Using VASP and MS2, the Fermi velocity is calculated for candidates from a set of 10 crystals that contain silver, one at a time, until a value within 0.300 ×10⁵ m/s of 6.206 ×10⁵ m/s is found. The geometries are those obtained from an earlier relaxation with PBEsol. Known values of mean atomic mass for all candidates:

```
candidate  structure  mean atomic mass (u)
LiAg2Bi      Heusler                107.92
NiAg            R-3m                 83.28
CuAg2Sn      Heusler                 99.50
AgAu2Sn        P-6m2                155.13
InAgAu2         P3m1                154.16
Na2AgN        P4/mmm                 41.96
AgHg2N        P4/mmm                130.76
In2AgN        P4/mmm                 87.88
TiInAg2      Heusler                 94.61
CoCuAg2         Pmm2                 84.55
```

Earlier results for crystals that contain silver show that those with a higher mean atomic mass mostly have a higher Fermi velocity. This guides the choice of candidates.

Candidate 1: AgAu2Sn. Calculated Fermi velocity: 8.147 ×10⁵ m/s. Since the value exceeds the target, the search moves to a lower mean atomic mass. InAgAu2, at 154.16 u, gives 10.479 ×10⁵ m/s. The result for InAgAu2 moved away from the target, contrary to the rule of thumb. Mean atomic mass therefore does not determine the outcome alone. The search continues. To lower the result, CuAg2Sn is chosen, whose mean atomic mass is lower (99.50 u). Its value is 12.098 ×10⁵ m/s. The value for CuAg2Sn deviates from the trend expected from its mean atomic mass. Factors other than mean atomic mass evidently contribute. The search goes on. To lower the result, Na2AgN is chosen, whose mean atomic mass is lower (41.96 u). Its value is 2.237 ×10⁵ m/s. Below target. Selecting a higher mean atomic mass: CoCuAg2, mean atomic mass 84.55 u, result 6.154 ×10⁵ m/s. This crystal is the one sought, and the search ends.